This section describes how I searched 13 crystals that contain tungsten for a density of 8.782 g/cm³ (within 0.300 g/cm³), computing the density for each candidate in turn with PET-OMat-S in UPET. The mean atomic mass of each candidate is already known and is listed in the following table.

| candidate | mean atomic mass (u) |
|---|---|
| NbW (I4_1/amd) | 138.37 |
| TaVWC2 (R3m) | 87.95 |
| TiNi3Ir3W (Pmm2) | 123.06 |
| TaWS8 (P422) | 62.13 |
| WMo2 (CdI2 type) | 125.25 |
| W2Si (I4/mcm) | 131.92 |
| TiWCN (P3m1) | 64.43 |
| NbWSi2Ge2 (Cmmm) | 79.70 |
| Sr2ZnWO6 (P2_1/c) | 52.05 |
| InW (CsCl type) | 149.33 |
| HfTi3WC5 (R3m) | 56.60 |
| Ta2PtWSi4 (Pm) | 106.64 |
| TaWMo3 (Cm) | 130.53 |

Earlier results for crystals that contain tungsten show that those with a higher mean atomic mass mostly have a higher density. I used this to guide the choice of the next candidate.

The first candidate is Sr2ZnWO6, whose density comes out as 6.607 g/cm³. Since the result falls short of the target, the next candidate has a higher mean atomic mass. I took TaVWC2 (87.95 u) and obtained 12.593 g/cm³. From a linear estimate based on the last two results, the target corresponds to a mean atomic mass near 65.09 u. The closest remaining candidate is TiWCN, with 64.43 u. Its result is 10.380 g/cm³. Because this is too high, I picked HfTi3WC5 next, with a lower mean atomic mass (56.60 u). The calculation yields 8.781 g/cm³. That is within the tolerance of the target, and I stopped the search at this crystal.